Using Tersoff in LAMMPS, we search for the strain along [0001] under uniaxial stress at which the mean nearest-neighbour distance of Si2Ge (P3m1) equals 2.3858 Å within 0.0008 Å. The available settings are limited to -1, 0, +1 and +2 %.

At 0 %, the first run gives 2.3744 Å.

It is known that stretching a crystal usually moves its atoms apart. With the value too low, the next setting is +2 %, and it gives 2.3853 Å.

The result meets the target of 2.3858 Å within tolerance, and the search is complete.